Using SevenNet 0.13.0 with SevenNet-l3i5, we change the strain along [100] under uniaxial stress for YSc2N3 (Immm) until its mean nearest-neighbour distance lies within 0.001 Å of 2.282 Å. No setting other than -0.5, 0, +0.5 and +1 % can be run.

At 0 %, the first result is 2.276 Å.
So far the result is too low, and stretching a crystal usually moves its atoms apart. The search therefore moves to +1 % and obtains 2.282 Å.
The result is close enough to 2.282 Å, and the search ends here.